Screening of crystals of space group F-43m by degree of spin polarisation near the Fermi level

Which of 9 crystals of space group F-43m has a degree of spin polarisation near the Fermi level of 44.74 %, within 2.00 %? The degree of spin polarisation near the Fermi level is calculated for one candidate at a time, with r2SCAN+rVV10 in VASP. Relaxation of the crystal structures had been carried out with PBEsol in advance.

The candidates are listed below together with their known mean atomic mass.

```
candidate,mean atomic mass (u)
TaCoW2,151.9
MnAgPtPb,141.3
MnAgPtGe,107.6
MnAgPtSn,119.1
LuYFe4,81.2
CoNiCuSn,75.0
MnGaAgPt,106.9
MnAlAgPt,96.2
LaLuFe4,89.5
```

The choice was guided by earlier results for crystals of space group F-43m, in which the degree of spin polarisation near the Fermi level is mostly lower where the mean atomic mass is higher.

The first candidate is MnAgPtPb, and its degree of spin polarisation near the Fermi level comes out as 15.29 %. The last value lies below the target. Moving to a lower mean atomic mass, MnAgPtGe (107.6 u) is calculated, and 2.13 % is obtained. Against expectation, MnAgPtGe gives a value further from the target. The mean atomic mass thus does not account for everything, and further candidates are calculated. With the result too low, CoNiCuSn is taken next, as its mean atomic mass of 75.0 u is lower. It gives 43.62 %. The target 44.74 % is thereby met, so this crystal was taken as the one looked for.